At which biaxial strain in the (001) plane does the volume per atom of ZrHfAl2Ni2 (Amm2) come to 15.65 Å³, within 0.04 Å³? I answered this with PET-OMat-S calculations in UPET. The available settings are -2, -1, 0, +1 and +2 %. No runs are possible between or beyond these values.

The search began at 0 %, with a result of 15.81 Å³. The current value is too high. Stretching a crystal usually gives it more volume, so I chose -2 % as the next setting. It gave 15.47 Å³.

A straight line through the last two runs reaches the target at about -0.9 %. The nearest setting available is -1 %, and it gave 15.64 Å³. Since this lies within the tolerance, no further runs were needed. The search took three runs in total.